Locating the pressure at which SnS2 (CdI2 type) attains a prescribed lattice parameter c

The question here is at which pressure the lattice parameter c of SnS2 (CdI2 type) reaches 5.6566 Å, within 0.0100 Å, and calculations with PBE+D3 in CP2K are used to answer it. The search is confined to the settings 0, 0.5, 1 and 1.5 GPa, since these are the only ones at which a run can be made.

A first calculation at 0 GPa yields 5.8054 Å.

It is known that pressure usually shortens the lattice parameters. With the current value too high, this fixes the side on which the search must continue, and the run with 1 GPa returned 5.6531 Å. With this value inside the tolerance, the search comes to an end.